**Progress on a search of crystals that contain germanium by Debye temperature**

Which of the 9 crystals that contain germanium reaches a Debye temperature of 235.4 K, within 10.0 K? We answer this by calculating candidates one at a time with SevenNet-l3i5 in SevenNet. The table below lists the mean nearest-neighbour distance of each candidate, taken from earlier calculations.

| candidate | mean nearest-neighbour distance (Å) |
|---|---|
| MgTiGeO5 (Amm2) | 1.8965 |
| SiGeO4 (Cmmm) | 1.8177 |
| Co4SiGe3 (R3) | 2.3527 |
| Ir2SiGe (Pmn2_1) | 2.4740 |
| Zn2Ge2As3P (C2) | 2.4182 |
| SiGe3Sn2 (Cm) | 2.5057 |
| Si2Ge3Sn (Pmn2_1) | 2.4455 |
| Al2Pt9Ge (P-3m1) | 2.7649 |
| NiRu5Si3Ge3 (Imm2) | 2.5503 |

We let earlier results guide the search. For crystals that contain germanium, those with a larger mean nearest-neighbour distance have mostly shown a lower Debye temperature.

We started with Ir2SiGe, which gives 254.3 K. Since the value is too high, we picked SiGe3Sn2, which has a larger mean nearest-neighbour distance of 2.5057 Å. The result is 234.0 K. This is within the tolerance, so this crystal is the one sought.